The question here is which of 12 crystals of space group P-6m2 has a minimum direct gap of 1.57 eV, within 0.09 eV. We calculate the minimum direct gap one candidate at a time with PBEsol in SIESTA. One thing to keep in mind is that the structures were relaxed with r2SCAN before these calculations were done.

Here is the mean atomic mass of each candidate, known before the search starts.

| candidate | mean atomic mass (u) |
|---|---|
| AlGaIn2O6 | 42 |
| InAlN2 | 42 |
| MgPbSeS | 86 |
| Y2ScAlO6 | 35 |
| LuGaIn2O6 | 57 |
| ScGaIn2O6 | 44 |
| La2TiS2N2 | 60 |
| La2ZrS2N2 | 66 |
| ScAlGa2O6 | 31 |
| Al2CO | 20 |
| Sc5Al3N8 | 26 |
| YGaIn2O6 | 48 |

Earlier results give a useful rule for crystals of space group P-6m2: where the mean atomic mass is higher, the minimum direct gap is mostly smaller. We let this guide the choice. Starting with AlGaIn2O6, the minimum direct gap is 2.10 eV. Too high. LuGaIn2O6, whose mean atomic mass is 57 u, is higher in mean atomic mass and gives 1.45 eV. With the value below the target, YGaIn2O6 is tried next for its lower mean atomic mass of 48 u. The result is 1.60 eV. That matches the target of 1.57 eV, and we can stop after three runs.